The aim is to find, among 9 crystals of space group Pnma, a crystal whose melting point is 591.3 K to within 40.0 K. The melting point was computed with PBEsol in VASP 6.6.1, one candidate at a time. A machine-learned potential gave a first melting point, which was then corrected to PBEsol. The following table lists the formation energy of each candidate, taken from earlier calculations.

```
candidate	formation energy (eV/atom)
NiGe	-0.37
AlNi	-0.58
YPt	-1.23
NiSi	-0.59
GaAu	-0.25
LaSi	-0.78
AlAu	-0.43
YNi	-0.43
AuSn	-0.20
```

For crystals of space group Pnma, earlier results indicate that the melting point is mostly lower where the formation energy is higher. The choice of candidates follows this trend. A first calculation for NiSi gives 1258.2 K. This is above the target, so we turned to AuSn, whose formation energy of -0.20 eV/atom is higher. Its result is 587.3 K. The search is complete: this is the crystal being looked for.